For YScSi2O7 (C2), the density is to reach 3.59 g/cm³, within 0.01 g/cm³. The biaxial strain in the (001) plane needed for this is found with CHGNet 0.3.0 calculations in the chgnet package. Runs are available only at -2, -1, 0, +1 and +2 %.

At 0 %, the first run gives 3.65 g/cm³.

The next run uses +2 % and gives 3.59 g/cm³. This choice follows from the last result, which was too high, and from the fact that stretching a crystal usually lowers its density.

The result is close enough to the target. The search took two runs.